Which of 11 crystals of space group Pmmm reaches a Fermi velocity of 3.96 ×10⁵ m/s, within 0.07 ×10⁵ m/s? To answer this, I computed the Fermi velocity of one candidate at a time with PBEsol in VASP 6.6.1.

From earlier calculations, I compiled the volume per atom of all candidates, as listed below.

| candidate | volume per atom (Å³) |
|---|---|
| ZrHfSiGe | 17.884 |
| Co2CuPt | 11.959 |
| FePd3 | 13.953 |
| AlCo2Pt | 12.246 |
| TaCoNiRu | 12.653 |
| Fe2PdPt | 13.290 |
| TiAl2Mo | 15.245 |
| TiTaAlRu | 15.142 |
| GaCdCu | 17.759 |
| NbCoCuAg | 13.838 |
| CaCuTeO | 22.156 |

I chose candidates using a trend seen in earlier results for crystals of space group Pmmm: those with a larger volume per atom mostly also have a higher Fermi velocity.

1. The search opened with GaCdCu, which yielded 10.50 ×10⁵ m/s.
2. The result lies above the target, which calls for a smaller volume per atom. I took Co2CuPt, at 11.959 Å³, and its calculation gave 2.71 ×10⁵ m/s.
3. A straight line through the last two results puts the target at a volume per atom of about 12.890 Å³. Of the remaining candidates, TaCoNiRu comes closest, at 12.653 Å³, and it gave 2.94 ×10⁵ m/s.
4. Drawing a straight line through the two most recent points, I expect the target at a volume per atom of roughly 15.731 Å³. I therefore calculated TiAl2Mo, whose volume per atom of 15.245 Å³ is the closest left, and obtained 3.97 ×10⁵ m/s.

This crystal is therefore the one I was looking for.